## Crystals of space group R-3m that contain antimony: selection by formation energy

Which of 12 crystals of space group R-3m that contain antimony has a formation energy of -0.177 eV/atom, within 0.030 eV/atom? To answer this, the formation energy is computed with PBE, using GPAW, for one candidate at a time. For all candidates, the mean atomic mass is available in advance, as shown below.

```
candidate    mean atomic mass (u)
Na5AuSb2                       69
HgSbS2                         97
Na3Au3Sb2                     113
Si4BiSb3O14                    41
KSbS2                          56
K3Au3Sb2                      119
Au3Pd3Sb2                     144
CuSbTe2                       110
K5AuSb2                        79
Rb5AuSb2                      108
CaZrSb2                        94
Pb4BiSb3O14                    74
```

Among crystals of space group R-3m that contain antimony, a higher mean atomic mass has mostly gone with a higher formation energy in earlier results, and the search makes use of this. The search begins with Si4BiSb3O14, and the calculation gives -1.752 eV/atom. This is too low, so the next candidate should have a higher mean atomic mass: Au3Pd3Sb2, with 144 u. It gives -0.184 eV/atom. This is close enough to the target of -0.177 eV/atom, and the search among the crystals ends here.